In this section, the pressure was sought at which the lattice parameter c of H4CSN2 (Pnma) reached 5.423 Å to within 0.030 Å. The runs were made with HSE06+D3 in VASP 6.6.1. No settings other than 0, 1.5, 3 and 4.5 GPa could be used for the runs.

The first run, at 0 GPa, gave 5.489 Å.

So far the result had been too high. It is known that pressure usually shortens the lattice parameters. The search therefore moved to 1.5 GPa, and this gave 5.320 Å.

The results for 0 GPa and 1.5 GPa, two neighbouring settings, bracketed the target of 5.423 Å without either lying within the tolerance, so no setting was found. The closest result, 5.489 Å, came from 0 GPa. A linear estimate put the crossing at about 0.6 GPa.